## Searching crystals that contain aluminium for a target formation energy

Which of 14 crystals that contain aluminium has a formation energy of -1.184 eV/atom, within 0.060 eV/atom? The formation energy is calculated with PBE in CP2K 2026.2, one candidate at a time.

From earlier calculations, the candidates have the following mean nearest-neighbour distances:

| candidate | structure | mean nearest-neighbour distance (Å) |
|---|---|---|
| AlCuSi2O6 | C2/c | 1.6656 |
| LaAl4Co | Pmma | 2.5578 |
| ScAl3N4 | Pm | 1.9168 |
| Sc3AlInN5 | C2/c | 2.1738 |
| AlGa | CsCl type | 2.8582 |
| AlGa3Sb3As | P3m1 | 2.6194 |
| AlGePbH | P3m1 | 2.1289 |
| Al3SbAs2 | C222_1 | 2.5278 |
| ScAlGa2N4 | P-42m | 1.9567 |
| AlGa2P3 | P3m1 | 2.3833 |
| AlGaSbAs | Pmm2 | 2.5661 |
| Al3Co2Ir | P-3m1 | 2.4800 |
| Zr4AlIn | P-6m2 | 2.8973 |
| Al3WN4 | P-6m2 | 2.0630 |

The choice of candidate rests on a trend from earlier results for crystals that contain aluminium. Those with a larger mean nearest-neighbour distance mostly show a higher formation energy. For the first candidate, LaAl4Co, the result is -0.497 eV/atom. The value exceeds the target. A crystal with a smaller mean nearest-neighbour distance is next, Sc3AlInN5 with 2.1738 Å, and it gives -1.307 eV/atom. Too low, so we move to a larger mean nearest-neighbour distance. For AlGa2P3, with 2.3833 Å, the result is -0.527 eV/atom. The search ends without a match. From the results so far and the rule that guided the search, the wanted crystal should have a mean nearest-neighbour distance between 2.1738 Å and 2.3833 Å. None of the untried candidates falls in that range. The closest result is that of Sc3AlInN5, with -1.307 eV/atom.